The question is at which share of Zn replaced by Mg the density of Zn4TeSe3 (Cm) comes to 4.6 g/cm³, within 0.1 g/cm³. The runs use PET-OMat-S+D3(BJ) in UPET. The available settings are 0, 37.5, 62.5, 75 and 100 %. No other setting can be run.

First run at 100 %. Result: 3.5 g/cm³. The value from the first run is too low. That run used an extreme setting, so only one direction is left. We take 62.5 % next. The result is 4.1 g/cm³.

A straight line through the last two runs reaches the target at about 31 %. The nearest available setting is 37.5 %. It gives 4.6 g/cm³. This is within the tolerance. The search ends.